Pressure required for a target lattice parameter a in LaIn2SbO6 (P-3m1)

At which pressure does the lattice parameter a of LaIn2SbO6 (P-3m1) reach 3.677 Å, within 0.003 Å? Calculations with PET-OMAD-S in UPET answer this. The available settings are limited to 0, 1.5, 3 and 6 GPa.

Starting at 6 GPa gives a value of 3.654 Å. It is known that pressure usually shortens the lattice parameters. The value so far being too low, 3 GPa was chosen next and gave 3.677 Å. This lies within the tolerance of the target, so the search ends.